For MgZn5Se6 (P3m1), I searched for the biaxial strain in the (10-10) plane that gives a band gap of 2.54 eV, within 0.01 eV. The runs used HSE06@PBE in GPAW 26.7.0. I took structures that had already been relaxed with LDA. I can only run it at -0.8, 0, +0.8 and +1.6 %.

At -0.8 %, the first result is 2.66 eV. Since the first run already used a setting at the end of the range, there was nowhere to go but back. Its value had been too high. I moved to 0 %. That run gives 2.64 eV. The change went the right way but fell short. Going on to +0.8 % gives 2.54 eV. So the answer is +0.8 %, where the result is 2.54 eV. The search took three runs.